Among 9 point defects in crystals that contain tin, a crystal with a maximum gap near the Fermi level of 1.3 eV, within 0.1 eV, is sought. The candidates are calculated individually with PBEsol in VASP. Values of the distance to the site's neighbours, known from earlier calculations, are listed for all candidates below.

| candidate | crystal structure | defect | mean distance to neighbours (Å) |
|---|---|---|---|
| Sc2ZnSnO6 | R3 | V-doped, cell of 40 atoms | 1.95 |
| Nb4Co4Sn3Pb | P-43m | Al-doped, cell of 24 atoms | 2.50 |
| Sn4Se3S5 | R3m | Bi-doped, cell of 24 atoms | 2.79 |
| MgSnO3 | R32 | 25% Ga | 2.03 |
| WSnO5 | Pmc2_1 | Nb-doped, cell of 28 atoms | 1.99 |
| ZrNiSn | half-Heusler | 25% Cu | 2.66 |
| GeSn3O8 | P2 | Ti-doped, cell of 24 atoms | 1.97 |
| SnC3O8 | C2 | Ge-doped, cell of 24 atoms | 1.75 |
| SnSiO4 | P2_1 | Ta-doped, cell of 24 atoms | 1.96 |

For point defects in crystals that contain tin, previous results indicate that the maximum gap near the Fermi level is mostly smaller where the distance to the site's neighbours is larger. The choice of candidates is guided accordingly.

The first candidate is Ge-doped SnC3O8, with a maximum gap near the Fermi level of 2.8 eV. Being too high, the last result points to a larger distance to the site's neighbours. Al-doped Nb4Co4Sn3Pb, with 2.50 Å, is calculated next and gives 0.9 eV. Being too low, the last result points to a smaller distance to the site's neighbours. MgSnO3 with 25% Ga, with 2.03 Å, is calculated next and gives 2.5 eV. The search ends without a match. Based on the results so far and the rule guiding the search, the wanted crystal should have a distance to the site's neighbours between 2.03 Å and 2.50 Å, yet none of the untried candidates falls in that range. The closest result was that of Al-doped Nb4Co4Sn3Pb, at 0.9 eV.